Which of the crystals of two elements has the wanted volume per atom

Let us find, among 9 crystals of two elements, one whose volume per atom is 15.69 Å³ within 0.50 Å³. We calculate the candidates one by one with LDA in VASP.

The table below gives the mean atomic mass of each candidate, which is known beforehand.

| candidate | structure | mean atomic mass (u) |
|---|---|---|
| BeS | NiAs type | 20.5 |
| LiH | CsCl type | 4.0 |
| Nb3Sb | Pm-3n | 100.1 |
| Ti2Ag | I4/mmm | 67.9 |
| Ca3Lu | Cu3Au type | 73.8 |
| TiTe2 | CdI2 type | 101.0 |
| AsTe | CsCl type | 101.3 |
| InAg | CsCl type | 111.3 |
| MgZn3 | Cu3Au type | 55.1 |

Among crystals of two elements, a higher mean atomic mass has mostly gone with a larger volume per atom in earlier results, which tells us where to look.

We start with BeS, which gives 11.80 Å³. Since the result is too low, MgZn3 comes next. Its mean atomic mass of 55.1 u is higher. The calculation gives 14.75 Å³. From the last two results, a straight line points to a mean atomic mass of about 66.1 u. Among those left, Ti2Ag is closest with 67.9 u. The calculation gives 16.00 Å³. This crystal meets the target, and we have found it after three runs.